For SiC7 (P-43m), the biaxial strain in the (001) plane is sought at which the mean nearest-neighbour distance comes to 1.6423 Å (within 0.0010 Å). Calculations with PBE in GPAW 26.7.0 were used for this. Calculations can be carried out at 0, +0.8, +1.6 and +2.4 % only.

At 0 %, a value of 1.6338 Å is obtained. The value so far is too low. Since stretching a crystal usually moves its atoms apart, the next run uses +1.6 %, which gives 1.6443 Å.

The target is bracketed by 0 % and +1.6 %. At +0.8 %, which lies between them, 1.6390 Å is obtained. No setting was found that meets the tolerance. The target of 1.6423 Å lies between the results for the neighbouring settings +0.8 % and +1.6 %, but neither result falls within tolerance. The closest is +1.6 %, with 1.6443 Å. A straight line between the two results reaches the target at about +1.30 %.